## Finding the biaxial strain in the (001) plane at which BaTiO3 (P4mm) attains a chosen mean nearest-neighbour distance

The aim here is to find at which biaxial strain in the (001) plane the mean nearest-neighbour distance of BaTiO3 (P4mm) comes to 2.1061 Å, within 0.0020 Å. I answer this with PET-OMat-S calculations in UPET. Calculations can be carried out only at the following settings: -1, 0, +1 and +2 %.

I started the search at 0 %, which gave 2.0944 Å.

Given that stretching a crystal usually moves its atoms apart, and that the value so far was too low, the appropriate next setting was +1 %. At this setting I found 2.1048 Å.

With this value inside the tolerance, I stopped the search after two runs in total.